The density of ScInSiGeO7 (P1) is to be brought to 4.479 g/cm³, within 0.005 g/cm³, by adjusting the biaxial strain in the (001) plane. Each run is a PET-OMat-S+D3(BJ) calculation in UPET. Runs can be performed only at -1, -0.5, 0, +0.5 and +1 %.

At −1 %, the starting point, the result is 4.573 g/cm³.

It is known that stretching a crystal usually lowers its density. With the current value too high, the appropriate next setting is therefore 0 %, giving 4.527 g/cm³.

Drawing a straight line through the two latest results gives roughly +1.04 %. The run is made at +1 %, the nearest available, and returns 4.482 g/cm³.

The result meets the target within the tolerance, and the search stops here, after three runs.